### WMoTe2S2 (P-6m2): density against pressure

Target: density of WMoTe2S2 (P-6m2) equal to 8.580 g/cm³ ± 0.030 g/cm³, varying the pressure. Method: LDA, run in SIESTA 5.4.2. Calculations are available only at the following settings: 0, 2, 4 and 6 GPa.

Run 1: at 0 GPa, result 8.126 g/cm³. The current result is too low, and pressure raises the density. The search therefore moves to 4 GPa. Result: 8.596 g/cm³. The deviation from 8.580 g/cm³ is within the tolerance. The search is complete after two runs. By interpolation, the setting for exactly 8.580 g/cm³ is about 3.86 GPa.